**Finding the strain along [1-100] under uniaxial stress that sets the transverse strain of Cs4MnAs2Cl12 (R-3m)**

We seek the strain along [1-100] under uniaxial stress that brings the transverse strain of Cs4MnAs2Cl12 (R-3m) to 0.411 %. The tolerance is 0.040 %. Calculations use PBEsol in Quantum ESPRESSO 7.5. Calculations are available only at -1.5, -0.75, +0.75 and +1.5 %.

At −0.75 %, the result is 0.184 %. Because a crystal that is stretched in one direction usually shrinks across it, a result that is too low points to −1.5 %. That setting gives 0.392 %. The run at −1.5 % gives 0.392 % and meets the target.